Matching a target volume per atom among crystals of three elements

The aim is to find, among 9 crystals of three elements, one with a volume per atom of 10.012 Å³, to within 0.600 Å³. Candidates are calculated one after another with PW91, using SIESTA. The table below gives the known mean atomic mass of each candidate.

| candidate | structure | mean atomic mass (u) |
|---|---|---|
| InCu7O4 | P2/m | 51.97 |
| CdHg4S5 | I-4m2 | 107.51 |
| Cu2AgIr | C2/m | 106.80 |
| SnSiO4 | I4_1/a | 35.13 |
| Al3Sb2N | I-4m2 | 56.41 |
| HgPtAs2 | R3m | 136.38 |
| AlCuO2 | R-3m | 30.63 |
| Mg4Se3S | R3m | 45.77 |
| KCu4As2 | R-3m | 63.30 |

For crystals of three elements, earlier results suggest that mean atomic mass and volume per atom rise together: a higher mean atomic mass usually means a larger volume per atom. This is how the candidates are chosen. The first candidate is HgPtAs2, with a volume per atom of 25.557 Å³. That is above the target, so the next candidate has a lower mean atomic mass: InCu7O4, at 51.97 u. It gives 14.406 Å³. Above the target. Next is AlCuO2, with a mean atomic mass of 30.63 u, which is lower. The calculation gives 10.261 Å³. That matches the target 10.012 Å³ within the tolerance, and the search ends after three runs.